This search asks at which pressure the change in volume per atom of GaInS2 (P-6m2) reaches −2.05 %, within 0.30 %. PET-MAD-S 1.6+D3(BJ) calculations in UPET answer it. The data set contains runs at 0.5, 1, 1.5 and 2 GPa only.

The search begins at 0.5 GPa, which gives −1.48 %. A value that is too high at the outermost setting leaves only one direction open. The search therefore tries 1.5 GPa next and obtains −3.86 %. Since the results at 0.5 GPa and 1.5 GPa bracket the target, we run at 1 GPa, which lies in between, and obtain −2.74 %. Between 0.5 GPa and 1 GPa the result passes the target of −2.05 %, but both values stay outside the tolerance and no further setting is available. The best result is −1.48 %, at 0.5 GPa. A straight line through the two results reaches the target at about 0.73 GPa.